The search for a given band gap among crystals that contain aluminium

Which of 12 crystals that contain aluminium has a band gap of 4.53 eV, within a tolerance of 0.10 eV? To answer this, the band gap of individual candidates is calculated in turn with PBE0@PBE in GPAW. Prior to these calculations, the crystal structures were relaxed with r2SCAN. The mean atomic mass of each candidate is already known and is listed in the following table.

| candidate | mean atomic mass (u) |
|---|---|
| Al2Ga2SbAs2P (Ama2) | 62.0 |
| Al3SbAs2 (Cm) | 58.8 |
| AlIn2N3 (Imm2) | 49.8 |
| LaAl2BiO6 (I-42m) | 49.8 |
| AlGa4InN6 (P3) | 42.1 |
| ZnAlInO4 (Imma) | 38.7 |
| Al3InP4 (Pm) | 40.0 |
| YAlGa2N4 (I-4) | 38.9 |
| Al3GaAsP3 (Cm) | 39.8 |
| AlIn2BN4 (Pm) | 40.4 |
| LaAlO3 (I4/mcm) | 42.8 |
| AlGa2InS6 (R3) | 47.4 |

The choice of candidates draws on earlier results for crystals that contain aluminium, which indicate that a higher mean atomic mass mostly goes together with a smaller band gap.

The first candidate is AlGa4InN6, with a band gap of 3.63 eV. This value is too low, so a crystal with a lower mean atomic mass is considered next: ZnAlInO4, whose mean atomic mass is 38.7 u. It gives 4.51 eV. With this result, the crystal sought has been found, the target of 4.53 eV having been met after two runs.